## Which crystal fits? A target effective electron mass among crystals of three elements

We search 8 crystals of three elements for an effective electron mass of 0.631 mₑ, within 0.020 mₑ. Each candidate needs its own calculation. These use PW91 in GPAW.

We start from known values. The table shows the minimum direct gap of each candidate, taken from earlier calculations.

```
candidate,minimum direct gap (eV)
HfSiC2 (P3m1),1.0
BaZrO3 (cubic perovskite),3.4
TiSiO4 (F-43m),4.2
MgSnN2 (I-42d),1.0
K5AgTe3 (P-62m),1.2
GaAlN2 (R3m),2.5
HfGeO4 (Cmmm),1.4
SnSiO4 (I-4),3.5
```

Among crystals of three elements, a larger minimum direct gap mostly goes with a larger effective electron mass. This is known from earlier results. It guides the choice of candidates. We begin with TiSiO4, which gives 3.886 mₑ. The last result is too high. We therefore try HfSiC2, whose minimum direct gap of 1.0 eV is smaller. This gives 0.611 mₑ. This is the crystal we were looking for. The search stops here.